The aim is to identify which of 12 crystals that contain niobium has an effective hole mass of 1.843 mₑ within 0.060 mₑ. Candidates are calculated one after another with PBEsol in GPAW 26.7.0.

Values of band gap from earlier calculations are given for each candidate in the following table.

```
candidate       structure  band gap (eV)
Sr2NbBiO6            I4/m          2.056
Nb2SnPb3O9          P-3m1          1.237
YTi2NbO8              I-4          2.461
La2TaNbO8              P2          3.514
YNbPb2O6             Amm2          2.704
NbRhPb       half-Heusler          0.812
YNbO4                P2/c          3.426
ScNbO4              P-4m2          1.823
LaY2NbO7             Cmcm          3.005
Li3NbTe3S             R3m          1.436
Hf2NbAlO8            Cmm2          2.502
Ba3SrTaNbO9          P3m1          3.178
```

Among crystals that contain niobium, earlier results show that the effective hole mass is mostly larger where the band gap is larger. The candidates are chosen with this in mind.

The search starts with YNbPb2O6, which gives 0.672 mₑ.

This result is below the target, so a crystal with a larger band gap is taken next: La2TaNbO8, whose band gap is 3.514 eV. It gives 1.876 mₑ.

With this result inside the tolerance, the crystal is identified as the one sought, after two runs.